Control of the density of CoCuSi2 (Pmc2_1) by the biaxial strain in the (001) plane

Using MACE-MPA-0 in MACE, we determine the biaxial strain in the (001) plane at which CoCuSi2 (Pmc2_1) attains a density of 6.088 g/cm³, to within 0.010 g/cm³. We compute this quantity only at -1, 0, +1 and +2 %.

At 0 %, the calculation yields 6.028 g/cm³.

Because stretching a crystal usually lowers its density and the present value is too low, we choose -1 % as the next setting. It gives 6.091 g/cm³.

This result lies within the tolerance, and the search ends.